I search 10 crystals of space group R3 for a lattice parameter a of 5.206 Å, within 0.040 Å. Each candidate gets its own AM05 calculation in SIESTA.

I start from the known mean atomic mass of the candidates, listed here.

```
candidate	mean atomic mass (u)
Mg2HfGeO6	39.6
Cd2GeSnO6	51.2
Li2TaNbS6	48.0
Li2BiPO6	35.0
LaY2ScO6	45.8
TiNi8Si6Ge	47.4
MgTiBi2O6	58.6
Cd2SiSnO6	46.8
AlIn3O6	46.7
FeRuBi2O6	67.1
```

Among crystals of space group R3, a higher mean atomic mass mostly goes with a larger lattice parameter a, according to earlier results. That guides which candidate I try. For Li2TaNbS6, the first candidate, the lattice parameter a comes out at 6.177 Å. That is too high, so I take a crystal with a lower mean atomic mass next: Mg2HfGeO6, whose mean atomic mass is 39.6 u. It gives 5.186 Å. This lies within the tolerance, so the search ends with this crystal after two runs.